We want to find the biaxial strain in the (001) plane at which Si7C (Amm2) has a mean nearest-neighbour distance of 2.1132 Å, give or take 0.0020 Å. To do so, we run calculations with r2SCAN in VASP. The calculations can only be carried out at a fixed set of settings, namely -3.6, -2.4, -1.2 and 0 %.

A first calculation at -1.2 % yields 2.1328 Å. The value so far is too high. Since stretching a crystal usually moves its atoms apart, the next setting to try is -2.4 %, on the side this points to. It gives 2.1227 Å. A straight line through the last two runs reaches the target at about -3.5 %. The nearest available setting is -3.6 %, which gives 2.1128 Å. That result lies within the tolerance, and the search ends here, after three runs.